Screening crystals of three elements for a target minimum direct gap

Here we look for a crystal among 14 crystals of three elements with a minimum direct gap of 0.794 eV, within 0.100 eV, calculating the minimum direct gap with HSE06@PBE in GPAW 26.7.0 candidate by candidate. Before these calculations, all structures had been relaxed with PBE.

The table below gives the known mean atomic mass for each candidate.

```json
[
  {"candidate": "LaAgO2", "structure": "P6_3/mmc", "mean atomic mass (u)": 69.7},
  {"candidate": "LiHS", "structure": "Pmc2_1", "mean atomic mass (u)": 13.3},
  {"candidate": "AgBiO2", "structure": "Pmc2_1", "mean atomic mass (u)": 87.2},
  {"candidate": "Al5As4P", "structure": "Imm2", "mean atomic mass (u)": 46.6},
  {"candidate": "AlSbO4", "structure": "P3_121", "mean atomic mass (u)": 35.5},
  {"candidate": "Ca3CdF8", "structure": "Pm-3m", "mean atomic mass (u)": 32.1},
  {"candidate": "GeSnTe2", "structure": "R3m", "mean atomic mass (u)": 111.6},
  {"candidate": "Na2HCl", "structure": "P4/mbm", "mean atomic mass (u)": 20.6},
  {"candidate": "RbYS2", "structure": "R-3m", "mean atomic mass (u)": 59.6},
  {"candidate": "ZnCd3S4", "structure": "Cm", "mean atomic mass (u)": 66.4},
  {"candidate": "LaLuS3", "structure": "P3m1", "mean atomic mass (u)": 82.0},
  {"candidate": "LiAuS", "structure": "Fddd", "mean atomic mass (u)": 78.7},
  {"candidate": "Al3InP4", "structure": "P3m1", "mean atomic mass (u)": 40.0},
  {"candidate": "ZnGeO3", "structure": "C2/c", "mean atomic mass (u)": 37.2}
]
```

Among crystals of three elements, a higher mean atomic mass has mostly gone with a smaller minimum direct gap in earlier results. That is a useful guide for picking the next candidate.

First up is LiHS, with a result of 4.593 eV. That is too high, so the next candidate has a higher mean atomic mass: LiAuS, with 78.7 u. It gives 2.143 eV. Too high. Moving to a higher mean atomic mass, the next choice is GeSnTe2 (111.6 u), which yields 0.811 eV. This crystal is within the tolerance, and the search is complete.